### Selecting from crystals of three elements by shear modulus

The task is to find, among 8 crystals of three elements, one whose shear modulus is 44.85 GPa to within 3.00 GPa. Each candidate is calculated in turn with PET-OMat-S in UPET 0.3.1.

From earlier calculations we already know the volume per atom of every candidate. These values are collected in the following table.

| candidate | structure | volume per atom (Å³) |
|---|---|---|
| Mg2CdBi2 | P-3m1 | 29.7 |
| Co2PtRh | Cmmm | 13.0 |
| Ga5BAs6 | P3m1 | 22.1 |
| TaMnAl10 | P312 | 15.4 |
| TiCu2Mo | Pmmm | 13.9 |
| LiRuP | P-62m | 12.8 |
| In2CuSn | P4/mmm | 22.7 |
| FeCoPd2 | Cmmm | 13.6 |

Earlier results for crystals of three elements show that those with a larger volume per atom mostly have a lower shear modulus. We use this to guide the choice. For FeCoPd2, our first candidate, the calculation gives 75.44 GPa. To bring the result down, we pick a crystal with a larger volume per atom, namely In2CuSn at 22.7 Å³. The calculation gives 8.92 GPa. Since we are below the target, we move to a smaller volume per atom. The candidate is TaMnAl10 (15.4 Å³), and it gives 71.59 GPa. Too high. We therefore choose Ga5BAs6, with a larger volume per atom of 22.1 Å³, and obtain 40.73 GPa. After four runs, the search ends without a match. The results so far, together with the rule that guided the search, place the wanted crystal at a volume per atom between 15.4 Å³ and 22.1 Å³, but none of the untried candidates falls in that range. The closest result was that of Ga5BAs6, at 40.73 GPa.